**Finding the biaxial strain in the (001) plane that gives ZrN (rock salt) a chosen volume per atom**

The volume per atom of ZrN (rock salt) is to be brought to 11.872 Å³, within 0.040 Å³, by a suitable choice of biaxial strain in the (001) plane. The calculations use PBEsol in Quantum ESPRESSO 7.5. The choice is limited to -1, 0, +1 and +2 %, since these are the only settings at which runs can be made.

A first run is made at 0 %. It gives 11.786 Å³. It is known that stretching a crystal usually gives it more volume. As the value obtained so far is too low, the search moves to +1 %, and the result there is 11.980 Å³. Neither of the adjacent settings 0 % and +1 % gives a result within the tolerance, although the target of 11.872 Å³ lies between them. The nearer one is 0 %, with 11.786 Å³. If the result varied linearly between them, the target would be reached at about +0.4 %.